This search asks which of 10 crystals that contain ruthenium has a linear thermal expansion coefficient at 300 K of 7.3 ×10⁻⁶/K, within 0.2 ×10⁻⁶/K. We calculate the linear thermal expansion coefficient at 300 K with PET-OMAD-S in UPET, one candidate at a time.

The table below shows the shear modulus of each candidate, as found in earlier calculations.

```
candidate  structure  shear modulus (GPa)
IrRu           P-3m1                190.9
ScTi3Ru4       Im-3m                 90.1
PtRu2      CdI2 type                155.6
Ti2CuRu       P4/mmm                 65.3
Al3CoNiRu       P4mm                 96.1
Sc3TiRu4       Im-3m                 58.3
RuWN          P4/nmm                132.8
NbNiRuSi2      I-4m2                 70.5
TaNbRuW        F-43m                100.1
Sr2RuH6        Fm-3m                 30.1
```

In earlier results, crystals that contain ruthenium whose shear modulus is higher mostly show a linear thermal expansion coefficient at 300 K that is smaller. The choice of candidates relies on this.

For IrRu, the first candidate, the calculation yields 7.0 ×10⁻⁶/K. That is too low, so the next candidate has a lower shear modulus: PtRu2, at 155.6 GPa. It gives 7.3 ×10⁻⁶/K. This crystal meets the target, and the search ends.